Finding a target minimum direct gap among crystals of four elements

Question: which of 13 crystals of four elements has a minimum direct gap of 1.531 eV, within 0.100 eV? Minimum direct gap was calculated one candidate at a time with r2SCAN+SOC in the unnamed code. Geometries come from an earlier relaxation with PBEsol. Mean atomic mass is available for all candidates beforehand:

```
candidate,mean atomic mass (u)
YSc2InN4 (I-4m2),43.71
Sr3Zr2TiO9 (Cmmm),42.48
AlIn2SbP2 (Imm2),73.39
La2ScInO6 (P2_1/c),53.36
ZrHfTi2O8 (Pmm2),41.12
MgZnAsF (P3m1),45.90
GeSnTeSe (R3m),99.48
Mg3HgTe3S (Pmm2),86.05
YGa2InN4 (I-4m2),49.90
Cd3HgTe3S (Pmm2),119.08
Zn3HgTe3S (Pmm2),101.45
Mg3Cd3SeS5 (Pmm2),54.12
YAl2InN4 (I-4m2),39.21
```

Earlier results for crystals of four elements show that those with a higher mean atomic mass mostly have a smaller minimum direct gap. That guides the choice here.

The calculated minimum direct gap of Sr3Zr2TiO9, the first candidate, is 3.342 eV. Above target, so the next candidate has a higher mean atomic mass: Mg3HgTe3S at 86.05 u. It gives 1.404 eV. Too low. Moving to a lower mean atomic mass, I ran AlIn2SbP2 (mean atomic mass 73.39 u) and got 0.698 eV. AlIn2SbP2 breaks the expected trend, which shows that mean atomic mass does not account for everything. Since the value is too low, a lower mean atomic mass is needed. Mg3Cd3SeS5, with 54.12 u, gives 1.596 eV. That is close enough to 1.531 eV to be within the tolerance, so this crystal is the one sought.